To find out at which shear strain between [110] and [001] the mean nearest-neighbour distance of BaTiO3 (cubic perovskite) equals 2.1293 Å within 0.0005 Å, a series of LDA runs was made in GPAW. Keep in mind that results exist only at 0, +1.8, +3.6 and +5.4 %.

Starting at 0 %, we get 2.1366 Å. An extreme setting was tried first. The value there is too high. Only one direction is left open. Setting +1.8 % is run next. It yields 2.1330 Å. From the last two runs, a linear estimate gives roughly +3.6 %. The next run is at +3.6 %, the nearest available, and gives 2.1296 Å. It is within the tolerance, so the search is done after three runs.